## Screening crystals of space group Pmn2_1 for a particular Debye temperature

Here, 11 crystals of space group Pmn2_1 are candidates for a Debye temperature of 158 K, with a tolerance of 20 K. Their Debye temperatures are calculated singly with PET-MAD-S 1.6, run in UPET 0.3.1, until one fits.

For each candidate, the mean nearest-neighbour distance is already known from previous calculations:

| candidate | mean nearest-neighbour distance (Å) |
|---|---|
| CdHgS2 | 2.5487 |
| Nb4CN3 | 2.2013 |
| Pd2SiSn | 2.5388 |
| TiPdSi2 | 2.5350 |
| Ca2Cl3F | 2.5512 |
| InCd2AgS4 | 2.5022 |
| TaNbO4 | 1.9703 |
| Ag2SiSn | 2.6933 |
| GaBSbN | 1.8460 |
| GaAlN2 | 1.9007 |
| IrTeSe | 2.5789 |

For crystals of space group Pmn2_1, earlier work suggests a general tendency: where the mean nearest-neighbour distance is larger, the Debye temperature is mostly lower. The search makes use of this. For IrTeSe, the first crystal examined, the result is 255 K. With the value above the target, Ag2SiSn is chosen for its larger mean nearest-neighbour distance of 2.6933 Å. Its result is 161 K. This is the crystal the search was meant to find, and it took two runs to reach it.